Finding a crystal with a chosen electron affinity among films that contain tellurium

Among 10 films that contain tellurium, we look for one with an electron affinity of 4.0 eV within 0.1 eV, calculating the electron affinity with r2SCAN in the unnamed code for one candidate at a time. For the structures, we rely on a prior relaxation with PBEsol.

The table below collects the band gap of every candidate from earlier calculations.

| candidate | crystal structure | film | band gap (eV) |
|---|---|---|---|
| GeSnSb2Te5(010) | Cm | 6.1 Å | 0.620 |
| Zn5Te2S3(100) | C2 | 17.8 Å | 1.606 |
| Zn5TeSe2S2(010) | Imm2 | 8.0 Å | 2.016 |
| ZnHg4Te4Se(11-20) | R3m | 4.5 Å | 1.673 |
| GeTe(001) | P4/nmm | 13.3 Å | 0.511 |
| PtSnTe4(100) | C2/m | 5.5 Å | 0.228 |
| LiTa2AgTe6(010) | C2/m | 7.3 Å | 0.172 |
| Sn3Te2Se(10-10) | P-3m1 | 7.6 Å | 0.609 |
| ZnCd3HgTe5(010) | Cm | 9.1 Å | 1.707 |
| ZnHgTeSe(11-20) | R3m | 6.5 Å | 1.315 |

Earlier results for films that contain tellurium show that those with a larger band gap mostly have a smaller electron affinity. This guides the choice of candidates.

1. The first candidate is Sn3Te2Se(10-10), and its electron affinity comes out as 4.4 eV.
2. To bring the result down, we take a crystal with a larger band gap, namely ZnHgTeSe(11-20) at 1.315 eV. Its result is 4.2 eV.
3. The result is too high. A larger band gap points to ZnHg4Te4Se(11-20), with 1.673 eV, and the calculation gives 3.6 eV.
4. Drawing a straight line through the two latest results, we expect the target at a band gap of about 1.434 eV. We take Zn5Te2S3(100), at 1.606 eV the closest left, and obtain 4.1 eV.

This crystal is the one the search looks for, so it ends here.